The band gap of Si2SnO6 (C2) depends on the biaxial strain in the (010) plane. The setting at which it reaches 3.318 eV, within 0.008 eV, is located here by calculations with PBE in GPAW. Only the settings -2.4, -1.2, 0, +1.2 and +2.4 % are accessible to calculation.

A first calculation at -2.4 % yields 3.336 eV.

A value that is too high at the extreme setting used first confines the search to one side. Accordingly, the next run is made at -1.2 % and gives 3.316 eV.

It agrees with the target of 3.318 eV within the tolerance, which concludes the search.